The question considered here is at which share of Al replaced by In the band gap of AlN (zinc blende) reaches 0.9 eV, to within 0.2 eV. It is answered by calculations with r2SCAN in VASP. The available settings are restricted to 0, 25, 50, 75 and 100 %, and no intermediate values can be computed.

The first run, at 25 %, gives 3.0 eV.

The result lies above the target. To establish which way to move, a second run is made at 75 %, yielding 0.9 eV. It agrees with the target of 0.9 eV within the tolerance, which concludes the search.